The question was at which pressure the lattice parameter a of PtMo3 (Pm-3n) came to 4.93 Å, within 0.01 Å. This was answered by r2SCAN calculations in GPAW 26.7.0. We could run the calculations at 0, 5, 10 and 20 GPa, and at no other settings.

The first run, at 0 GPa, gave 4.99 Å. Result too high. Because pressure usually shortens the lattice parameters, the search moved to 5 GPa, which returned 4.96 Å. A straight line through the last two runs reached the target at about 10.0 GPa. The nearest available setting was 10 GPa, which gave 4.93 Å. This result was close enough to the target of 4.93 Å, within the tolerance, and the search was finished.